### CrCo2Pd3O6 (C2/m): biaxial strain in the (001) plane required for a given density

Task: find the biaxial strain in the (001) plane that brings the density of CrCo2Pd3O6 (C2/m) to 7.743 g/cm³ (tolerance 0.020 g/cm³). Method: PBEsol, program: the unnamed code. Only the following settings are available for calculation: -1.5, -0.75, 0, +0.75 and +1.5 %.

At 0 %, the first run yields 7.834 g/cm³. The current result is too high. It is known that stretching a crystal usually lowers its density. The search therefore moves to +1.5 %, which yields 7.670 g/cm³. The linear estimate from the last two runs is about +0.83 %. The next run is at the nearest setting, +0.75 %, and gives 7.752 g/cm³. The result lies within the tolerance, and the search stops here, after three runs.